### Finding the right effective electron mass among crystals of four elements

We have 9 crystals of four elements to choose from. We want one with an effective electron mass of 0.104 mₑ, give or take 0.010 mₑ. Each candidate is calculated in turn with LDA in CP2K. The geometry of each crystal was relaxed earlier, using PBEsol. From earlier calculations, each candidate has a known minimum direct gap. The table collects them.

| candidate | structure | minimum direct gap (eV) |
|---|---|---|
| AlIn2B3N6 | P31m | 2.093 |
| AlGa2As2P | P3m1 | 0.793 |
| La2ScInO6 | P2_1/c | 3.586 |
| Ga4InBN6 | P3m1 | 0.875 |
| Zn3Cd2Se2S3 | R3m | 1.014 |
| In4TeSeS2 | Pm | 1.040 |
| Mg2Zn3SeS4 | R3m | 1.508 |
| Y2Sc2InN5 | C2/m | 1.180 |
| ScGa4BN6 | P3m1 | 2.276 |

To choose, we use what earlier results show for crystals of four elements. Those with a larger minimum direct gap mostly have a larger effective electron mass as well.

We begin with La2ScInO6 and get 0.570 mₑ.

This is too high, so we go to a crystal with a smaller minimum direct gap. That is AlGa2As2P, with 0.793 eV. Its result is 0.072 mₑ.

Using a straight line through the last two results, we aim for a minimum direct gap near 0.972 eV. The best match left is Zn3Cd2Se2S3, at 1.014 eV. It gives 0.100 mₑ.

The search is over after three runs: this crystal is the one we were looking for.